The aim is to find the pressure that brings the minimum direct gap of Si2GeCO8 (P3) to 5.232 eV within 0.030 eV. We calculate this with r2SCAN in VASP 6.6.1. The calculations start from structures relaxed with PBE. We compute this quantity only at 0, 5, 10 and 15 GPa.

The first run, at 0 GPa, gives 4.715 eV. Because the first run sits at an extreme setting and its value falls short of the target, every remaining candidate lies on one side. The next run uses 5 GPa and yields 5.004 eV. Drawing a straight line through the two latest results places the target at about 8.9 GPa. At the nearest setting, 10 GPa, we find 5.153 eV. A linear estimate from the last two runs puts the target near 12.7 GPa, so we run at 15 GPa, the closest available setting, and obtain 5.226 eV. This result lies within the tolerance, and the search ends.